Task: find the pressure at which the mean nearest-neighbour distance of PbZrO3 (cubic perovskite) reaches 2.231 Å, within 0.002 Å. Calculations with PBE in VASP answer this. The available settings are 0, 4, 8 and 12 GPa, and nothing in between can be run.

At 0 GPa, the first result is 2.267 Å.

So far the result is too high, and pressure usually brings the atoms closer together. That points to 4 GPa, which gives 2.249 Å.

The last two results, joined by a straight line, point to about 8.0 GPa. At 8 GPa, the closest setting, the value is 2.232 Å.

Close enough to 2.231 Å. The search stops after three runs.

Below, each run from the text above appears in sequence.

| pressure (GPa) | mean nearest-neighbour distance (Å) |
|---|---|
| 0 | 2.267 |
| 4 | 2.249 |
| 8 | 2.232 |